Crystals of space group P3m1 that contain iodine screened for a target Fermi velocity

Which of 11 crystals of space group P3m1 that contain iodine has a Fermi velocity of 4.334 ×10⁵ m/s, within 0.200 ×10⁵ m/s? The Fermi velocity is calculated for one candidate at a time, with PBEsol in VASP. The following table gives the mean nearest-neighbour distance of the candidates, as obtained in earlier calculations.

| candidate | mean nearest-neighbour distance (Å) |
|---|---|
| Ni2PI | 2.2328 |
| Co2IN | 1.9800 |
| MnNiSbI | 2.6294 |
| FeNiSbI | 2.5661 |
| CoNiSbI | 2.5621 |
| AgHgI2 | 2.8474 |
| Mn2PI | 2.3959 |
| Hg2SbI | 2.8929 |
| Hg2BiI | 2.9367 |
| Hg2AsI | 2.7910 |
| Cd2AsI | 2.7613 |

For crystals of space group P3m1 that contain iodine, earlier results indicate that a larger mean nearest-neighbour distance mostly goes with a higher Fermi velocity, and the choice of candidates is guided by this.

1. The search opens with CoNiSbI. Its Fermi velocity is 3.010 ×10⁵ m/s.
2. This is too low, so a crystal with a larger mean nearest-neighbour distance is chosen next: Cd2AsI, with a mean nearest-neighbour distance of 2.7613 Å. It gives 4.366 ×10⁵ m/s.

The result falls within the tolerance, and the search among the crystals stops here after two runs.